# Matching a wanted linear thermal expansion coefficient at 300 K within crystals of space group P4/nmm that contain fluorine: a computational search

This search covers 11 crystals of space group P4/nmm that contain fluorine and targets a linear thermal expansion coefficient at 300 K of 20.1 ×10⁻⁶/K within 0.5 ×10⁻⁶/K. The linear thermal expansion coefficient at 300 K is calculated for each candidate in turn, with PET-OMAD-S in UPET.

Earlier calculations provide the following shear moduli for the candidates.

| candidate | shear modulus (GPa) |
|---|---|
| BaZnAsF | 28.6 |
| SrClF | 25.9 |
| BaCuSF | 30.9 |
| SrBrF | 22.7 |
| PbClF | 19.6 |
| CaZnAsF | 33.2 |
| CaClF | 29.8 |
| BaClF | 19.0 |
| SrZnAsF | 31.2 |
| PbBrF | 16.6 |
| SrAgTeF | 21.1 |

Among crystals of space group P4/nmm that contain fluorine, a higher shear modulus has mostly gone with a smaller linear thermal expansion coefficient at 300 K in earlier results. We use this to pick candidates.

1. The first candidate is BaClF, with a linear thermal expansion coefficient at 300 K of 23.1 ×10⁻⁶/K.
2. The value is above the target. The next candidate should have a higher shear modulus. SrBrF has 22.7 GPa, and it gives 24.4 ×10⁻⁶/K.
3. Against expectation, SrBrF moved the result away from the target. The shear modulus is clearly only part of the picture, and we continue. To bring the value down, the search moves to a higher shear modulus and takes SrClF (25.9 GPa), which gives 20.1 ×10⁻⁶/K.

This crystal is the one we were looking for, and the search ends here after three runs.